### Finding the pressure that gives Ti2SnPbO6 (P4/mmm) the wanted lattice parameter a

At which pressure does the lattice parameter a of Ti2SnPbO6 (P4/mmm) reach 3.85 Å, within 0.01 Å? I ran PBEsol calculations in Quantum ESPRESSO to find out. For this check, the available settings are 0, 3, 6 and 9 GPa, so the answer has to come from one of those.

First run at 3 GPa: 3.89 Å. The value so far is too high. Since pressure usually shortens the lattice parameters, the next run goes to 6 GPa, which gives 3.87 Å.

Drawing a straight line through the last two results puts the target near 9.0 GPa. I ran the nearest setting, 9 GPa, and got 3.85 Å. That is within the tolerance, so the search stops here.